# Selection from crystals of space group Cmmm by phonon-limited resistivity at 300 K

Candidates: 11 crystals of space group Cmmm. Target: a phonon-limited resistivity at 300 K of 7.34 μΩ cm, within 0.30 μΩ cm. Method r2SCAN, code unnamed, one candidate per run.

From earlier calculations, the Drude plasma energy values are as follows.

```
candidate,Drude plasma energy (eV)
TaW,7.77
TaWSi2Ge2,4.46
In3Ni2Au,5.21
WMoSi2Ge2,2.39
In3Ni2Ag,5.56
Cu3Rh,6.02
Al3RhRu2,6.36
Nb3Pd,6.05
In3Ni2Cu,5.58
VW,7.16
NiCu3,6.10
```

Earlier results for crystals of space group Cmmm show that those with a higher Drude plasma energy mostly have a lower phonon-limited resistivity at 300 K. This guides the choice.

The search starts with WMoSi2Ge2, which gives 16.05 μΩ cm.

Too high. The next choice is In3Ni2Au, whose Drude plasma energy is higher at 5.21 eV. It yields 12.46 μΩ cm.

This is too high, so the next candidate has a higher Drude plasma energy: VW, with 7.16 eV. It gives 8.91 μΩ cm.

Since the value is above the target, a candidate with a higher Drude plasma energy follows: TaW, at 7.77 eV. Result: 7.57 μΩ cm.

It matches the target of 7.34 μΩ cm. Search complete after four runs.